# Pressure as a control on the mean nearest-neighbour distance of BaSnO3 (cubic perovskite)

For BaSnO3 (cubic perovskite), the question is which pressure yields a mean nearest-neighbour distance of 2.1783 Å within 0.0040 Å. Calculations with PBE, carried out in VASP 6.6.1, provide the answer. Calculations are available only at the following settings: 0, 5, 10 and 20 GPa.

A first calculation at 0 GPa gives a value of 2.2614 Å. The current value is too high, and the physics offers a clear guide here: pressure usually brings the atoms closer together. Following this, the search turns to 10 GPa, where the value is 2.2152 Å.

Fitting a straight line to the last two results gives an estimate of about 18.0 GPa. The nearest available choice is 20 GPa, where the calculation returns 2.1797 Å. That result is close enough to the target, so no further runs are needed. In total the search took three runs.

The runs discussed so far are gathered below, arranged in the sequence in which they were performed.

| pressure (GPa) | mean nearest-neighbour distance (Å) |
|---|---|
| 0 | 2.2614 |
| 10 | 2.2152 |
| 20 | 2.1797 |